Which of 11 crystals of space group P4/mmm has a minimum direct gap of 4.7 eV, within 0.1 eV? We calculate the minimum direct gap for one candidate at a time, with TASK in VASP. Before these calculations we relax all structures with r2SCAN.

For all candidates the mean atomic mass is known in advance. Here it is:

```
candidate  mean atomic mass (u)
Ca2ZrTiO6                 31.52
Ba2ZrHfO6                 64.04
Mg2ZrTiO6                 28.37
ZrTiPb2O6                 64.95
BaAl2SnO6                 40.60
Sr2ZrTiO6                 41.03
BaZrAl2O6                 37.85
ZrSnPb2O6                 72.03
Sc3InN4                   38.21
BaTiAl2O6                 33.52
BaHfAl2O6                 46.58
```

We draw on earlier results for crystals of space group P4/mmm. In these, a higher mean atomic mass mostly means a larger minimum direct gap. That steers the choice. The first candidate is BaZrAl2O6. Its minimum direct gap comes out as 3.0 eV. Below the target. Next comes Ba2ZrHfO6, with a higher mean atomic mass of 64.04 u. It gives 4.7 eV. This crystal meets the target. No further calculation is needed.